The task is to identify which of 13 crystals that contain cobalt has a volume per atom of 12.2 Å³, within 0.3 Å³. The volume per atom is calculated with MACE-MPA-0 in MACE 0.3.16, one candidate at a time. Known values of the mean atomic mass are listed for each candidate in the table below.

| candidate | structure | mean atomic mass (u) |
|---|---|---|
| CrCo2NiB4 | Pm | 34 |
| Co2B | I4/mcm | 43 |
| Al2CoNi | P2/m | 43 |
| TaCoMo | P3m1 | 112 |
| CeCoSi | P4/nmm | 76 |
| MgCo6Sn6 | P6/mmm | 84 |
| Co3WSi3Ge | R3 | 65 |
| CoNiRuSi6 | I4mm | 43 |
| NbCoCu | Imma | 72 |
| Co3Cu | I4/mmm | 60 |
| Co3Cu2 | Immm | 61 |
| Co2RhIr | R-3m | 103 |
| Co2NiCu3 | P-3m1 | 61 |

In earlier results for crystals that contain cobalt, the crystals with a higher mean atomic mass mostly also have a larger volume per atom. The search makes use of this.

The first candidate is Co3Cu, with a calculated volume per atom of 11.2 Å³. Since the result is too low, the search moves to a higher mean atomic mass. The candidate Co3WSi3Ge, whose mean atomic mass is 65 u, gives 12.2 Å³. It is thus the crystal that was sought, and the search ends here.